Which of 13 crystals with the fluorite structure has a maximum zone-centre phonon frequency without LO shift of 213.46 cm⁻¹, within 30.00 cm⁻¹? We calculate the maximum zone-centre phonon frequency without LO shift for one candidate at a time, with PET-MAD-S 1.6 in UPET.

Earlier work gives us the mean nearest-neighbour distance for all candidates. The table collects them.

| candidate | mean nearest-neighbour distance (Å) |
|---|---|
| LuH2 | 2.1558 |
| CoSi2 | 2.2990 |
| TiO2 | 2.0781 |
| YH2 | 2.2579 |
| ZrO2 | 2.2010 |
| CaH2 | 2.3319 |
| NiCu2 | 2.3449 |
| SnO2 | 2.1979 |
| LiGa2 | 2.5427 |
| CaF2 | 2.3606 |
| CdF2 | 2.3307 |
| HfO2 | 2.1882 |
| CaCl2 | 2.9013 |

For crystals with the fluorite structure, earlier results link the two properties: when the mean nearest-neighbour distance is larger, the maximum zone-centre phonon frequency without LO shift is mostly lower. We choose candidates with this in mind.

1. The first candidate is CaF2. Its maximum zone-centre phonon frequency without LO shift comes out as 316.26 cm⁻¹.
2. Too high. LiGa2 has a larger mean nearest-neighbour distance, 2.5427 Å. Its result is 431.74 cm⁻¹.
3. Against expectation, LiGa2 takes us further from the target. Other factors besides the mean nearest-neighbour distance matter. We keep searching. We need a lower value, so we move to a larger mean nearest-neighbour distance. CaCl2 has 2.9013 Å and gives 200.45 cm⁻¹.

So this crystal is the one we want. The search ends.